The aim is to find, among 12 crystals that contain indium, one with a density of states near the Fermi level of 0.24 states/eV per atom, within a tolerance of 0.05 states/eV per atom. The calculations use AM05 in SIESTA and are done one candidate at a time. The atomic positions and cell shapes were taken from a prior relaxation with r2SCAN. The table below gives the mean atomic mass of every candidate, which is known beforehand.

```
candidate          mean atomic mass (u)
YInCo2 (Pmma)                        80
InWO4 (Cmmm)                         60
InNi3Cu3Sn (Pmm2)                    75
Zr2InN (P6_3/mmc)                    78
InNi3Au3Sn (Pmm2)                   125
InNi3Pd3Sn (Pmm2)                    91
InCu6Bi (Pmm2)                       88
AlGa2InP2N2 (P2)                     46
In4CuAg (I422)                      105
LuInCo2 (Pmma)                      102
In4SbAs2N (Pmm2)                     93
Sr2VInO6 (P4/mmm)                    44
```

Earlier results for crystals that contain indium show that those with a higher mean atomic mass mostly have a higher density of states near the Fermi level. This guides the choice of the next candidate.

For the first candidate, In4CuAg, the density of states near the Fermi level comes out as 0.39 states/eV per atom. The value is too high, which points to a lower mean atomic mass. The next choice, LuInCo2 at 102 u, yields 1.35 states/eV per atom. The result for LuInCo2 moved away from the target, against the rule of thumb, so the mean atomic mass is not all that counts. The search continues. Since the result exceeds the target, the next choice is AlGa2InP2N2, whose mean atomic mass of 46 u is lower. It yields 0.07 states/eV per atom. A straight line through the two latest results meets the target at a mean atomic mass of about 53 u, so the next candidate is InWO4, at 60 u. It yields 0.21 states/eV per atom. This crystal is the one the search was for. It took four runs to find it.